## The density of Zr2Ti3N5 (C2/m) as a function of strain along [001] under uniaxial stress

Using r2SCAN in VASP 6.6.1, I searched for the strain along [001] under uniaxial stress that brings the density of Zr2Ti3N5 (C2/m) to 6.14 g/cm³, within 0.01 g/cm³. The available settings are 0, +1, +2 and +3 %. No runs are possible between or beyond these values.

My first run was at 0 %. It gave 6.20 g/cm³. The current value is too high. Stretching a crystal usually lowers its density, so I chose +1 % as the next setting. It gave 6.17 g/cm³. The last two runs put the target at about +2.0 % on a straight line. At +2 %, the nearest available setting, I got 6.14 g/cm³. Since this lies within the tolerance, no further runs were needed. The search took three runs in total.

The table below lists every run described above, in the order in which I made them.

| strain (%) | density (g/cm³) |
|---|---|
| 0 | 6.20 |
| 1 | 6.17 |
| 2 | 6.14 |